Choice of strain along [010] under uniaxial stress for a target volume per atom in Ta2Nb4AsP5 (Cm)

We look for the strain along [010] under uniaxial stress at which Ta2Nb4AsP5 (Cm) has a volume per atom of 15.68 Å³, within 0.01 Å³. The runs use PBEsol in GPAW 26.7.0. The set of settings for which results can be obtained is limited to -2, -1, 0, +1 and +2 %.

At -1 %, the first run yields 15.73 Å³.

The value so far is too high. Since stretching a crystal usually gives it more volume, the next run uses -2 %. It gives 15.68 Å³.

The deviation from the target 15.68 Å³ is within the tolerance. The search ends here.